The candidates are 13 crystals that contain caesium, and the target is a minimum direct gap of 1.996 eV, within 0.200 eV. Calculations with G0W0@PBE in VASP 6.6.1 treat them one at a time. Structural relaxation preceded these calculations and used PBE. The table gives the known mean atomic mass of every candidate.

| candidate | structure | mean atomic mass (u) |
|---|---|---|
| Cs2O | R-3m | 94 |
| CsBiO2 | R-3m | 93 |
| CsAu3O2 | P-3m1 | 126 |
| CsAu3PCl | P3m1 | 132 |
| Cs2PtI3Cl3 | R3m | 105 |
| CsKSnCl6 | F-43m | 56 |
| CsPbBr3 | Amm2 | 116 |
| Cs2HfI3Cl3 | R3m | 103 |
| CsCdCl3 | cubic perovskite | 70 |
| Cs2BrCl | R-3m | 95 |
| Cs5ICl4 | P4/mmm | 93 |
| CsGaF4 | I-4m2 | 46 |
| Cs2Se | P6_3/mmc | 115 |

Within crystals that contain caesium, those with a higher mean atomic mass have mostly shown a smaller minimum direct gap in earlier results, and the selection follows this rule.

First, CsCdCl3 is calculated, giving a minimum direct gap of 4.066 eV. The value is too high, which points to a higher mean atomic mass. The next candidate, CsBiO2 at 93 u, gives 2.103 eV. The search therefore ends here, with this crystal as the one sought.